# Searching crystals that contain bismuth for a wanted band gap

I want to find which of 9 crystals that contain bismuth has a band gap of 2.1 eV, within 0.1 eV. I calculate the band gap for one candidate at a time with HSE06@PBE in GPAW. Before these runs, the structures were relaxed with PBE. Known beforehand for all candidates: the mean atomic mass, as follows.

```
candidate      structure  mean atomic mass (u)
K8Ag2Au2BiSb3         Cm                    94
KHf2BiO6            Amm2                    70
NaBiO2              C2/m                    66
K4AgAuBi2           C2/m                   110
Ba2TaBiS6          Fm-3m                    86
Sr3BiP             P-6m2                   101
NbBiO4             P-4m2                    61
GaIn2BiSe6            R3                    98
Au2BiAsO8             C2                    67
```

From what I have seen before for crystals that contain bismuth, the band gap tends to fall as the mean atomic mass rises. I pick candidates on that basis.

1. First run: Au2BiAsO8, with a band gap of 2.4 eV.
2. Too high. I moved to Ba2TaBiS6, whose mean atomic mass is higher (86 u), and got 2.1 eV.

Good enough: this crystal meets the target, and it took two runs.